We sought the pressure at which the mean nearest-neighbour distance of Al (fcc) reaches 2.7980 Å to within 0.0070 Å, using PBEsol calculations in Quantum ESPRESSO. Runs are available at 0, 4, 8, 12 and 16 GPa and at no other settings.

The first calculation, at 0 GPa, gave 2.8376 Å. The value obtained so far was too high. Since pressure usually brings the atoms closer together, the next run used 8 GPa, which gave 2.7624 Å.

A straight line through the last two points reaches the target at about 4.2 GPa. The nearest available setting is 4 GPa, which gave 2.7965 Å. With this value inside the tolerance, the search was concluded.